The task in this entry is to find, among 8 crystals of space group Pna2_1, one whose minimum direct gap is 2.59 eV within 0.10 eV. Each candidate is calculated separately with PBEsol in Quantum ESPRESSO 7.5. The structures used here had been relaxed beforehand with PBE, not with the method of the calculations themselves.

The mean atomic mass of each candidate is already known and is listed below.

| candidate | mean atomic mass (u) |
|---|---|
| MgSiAs2 | 50.56 |
| ZnSiN2 | 30.37 |
| ZnGeN2 | 41.51 |
| InAlN2 | 42.45 |
| SiO2 | 20.03 |
| RbAlO2 | 36.11 |
| MgGeN2 | 31.24 |
| BeSiN2 | 16.28 |

For crystals of space group Pna2_1, earlier results show that a smaller minimum direct gap mostly comes with a higher mean atomic mass. This guides my choice among the candidates. For BeSiN2, the first candidate, the result is 5.12 eV. Too high. I therefore pick MgGeN2, whose mean atomic mass is higher at 31.24 u, and obtain 2.59 eV. So this is the crystal the search was meant to find.